## Determination of the strain along [010] under uniaxial stress at which Ti2SnPb3O9 (Pm) attains a specified uniaxial stress

For Ti2SnPb3O9 (Pm), the strain along [010] under uniaxial stress is to be found at which the uniaxial stress equals −1.0 GPa within 0.2 GPa. Runs are made with MACE-MPA-0 in MACE. Calculations are available only at the settings -1.6, -0.8, +0.8 and +1.6 %.

The first run, at +0.8 %, gives 0.9 GPa. A value that is too high has been obtained up to this point. Given that more stretching needs more tensile stress, the next run is made at −0.8 %. The result is −0.9 GPa. With this result inside the tolerance, the search is complete after two runs.